### Search among films with (0001) faces that contain ruthenium for a target density of states near the Fermi level

This section searches 9 films with (0001) faces that contain ruthenium for a density of states near the Fermi level of 1.29 states/eV per atom, within 0.02 states/eV per atom. Each candidate is calculated in turn with PBE in VASP.

The mean nearest-neighbour distance of each candidate is known from earlier calculations. The table lists these values.

```
candidate    crystal structure                    film  mean nearest-neighbour distance (Å)
RhRu(0001)                   –  9 Å, Rh at the surface                                 2.63
Ir2Ru(0001)          CdI2 type                  13.4 Å                                 2.67
NiRu(0001)                   –  9 Å, Ni at the surface                                 2.53
Ru(0001)                     –  9 Å, Ru at the surface                                 2.60
PdRu(0001)                   –  9 Å, Pd at the surface                                 2.64
FeRu(0001)                   –  9 Å, Fe at the surface                                 2.58
RuMo(0001)                   –  9 Å, Mo at the surface                                 2.64
RhRu2(0001)          CdI2 type                  13.2 Å                                 2.65
PtRu(0001)                   –  9 Å, Pt at the surface                                 2.63
```

For films with (0001) faces that contain ruthenium, earlier results link mean nearest-neighbour distance and density of states near the Fermi level. A higher value of one mostly comes with a lower value of the other. The choice of candidates follows this.

The first run is for FeRu(0001). It gives 1.48 states/eV per atom.

The result is too high. So the search turns to a larger mean nearest-neighbour distance. The choice is PtRu(0001), at 2.63 Å. Its result is 0.99 states/eV per atom.

By a straight line through the last two points, the target lies near a mean nearest-neighbour distance of 2.60 Å. Of the candidates left, Ru(0001) is closest, with 2.60 Å. It yields 1.28 states/eV per atom.

Ru(0001) gives 1.28 states/eV per atom, close enough to 1.29 states/eV per atom. No further candidate is needed.